The target is a volume per atom of 36.8 Å³ for Ca (fcc), within 0.2 Å³, and the variable to adjust is the pressure. Each run was a calculation with PBEsol in ABINIT. Because the available runs cover just 0, 0.5, 1 and 2 GPa, the question can only be answered to the resolution of these settings.

A first run was made at 0 GPa, and the result is 40.5 Å³.

It is known that pressure lowers the volume per atom. As the result up to this point was too high, this pointed towards 0.5 GPa, which gave 39.5 Å³.

The last two runs, joined by a straight line, point to about 1.85 GPa. At 2 GPa, the closest setting to that, the value is 36.8 Å³.

This lies close enough to the target of 36.8 Å³, and the search was therefore stopped after three runs.

The table below lists all of the runs described above, in the order in which they were carried out.

```
pressure (GPa)  volume per atom (Å³)
0                               40.5
0.5                             39.5
2                               36.8
```